### Candidates for a given density from crystals that contain arsenic

We look for a crystal among 14 crystals that contain arsenic whose density is 4.67 g/cm³, to within 0.07 g/cm³. Each candidate is calculated in turn, using GFN1-xTB in tblite 0.8.0. For every candidate, the mean atomic mass is known in advance. It is listed below.

```
candidate     structure  mean atomic mass (u)
Al3Ga2InAs5P         Cm                 61.73
In4BAsP4           Imm2                 66.89
Ga4SbAsP4           R3m                 59.95
Al5AsP3N             Cm                 31.68
B4AsP3            P-43m                 26.39
Al2Ga2SbAs2P         C2                 62.00
Ga4SbAs3          I-42m                 78.18
GaInAs2            Pmm2                 83.60
AlInAsP3           P3m1                 51.61
Ga2InAs3           C222                 79.84
B4SbAs2P          P-42m                 43.23
B7AsN6            I-4m2                 16.76
B2AsP              P3m1                 31.88
Al3Ga2As5           R3m                 59.50
```

Earlier results for crystals that contain arsenic show that those with a higher mean atomic mass mostly have a higher density. This trend guides the choice of candidates. Candidate one is Ga2InAs3. Its calculated density is 5.43 g/cm³. The value is above the target. The next candidate needs a lower mean atomic mass. Al3Ga2As5 has 59.50 u and gives 4.37 g/cm³. The target is estimated at a mean atomic mass of about 65.26 u by a straight line through the last two points, and In4BAsP4, with 66.89 u, is the closest remaining choice. It gives 4.71 g/cm³. This crystal fulfils the target of 4.67 g/cm³. The search is complete.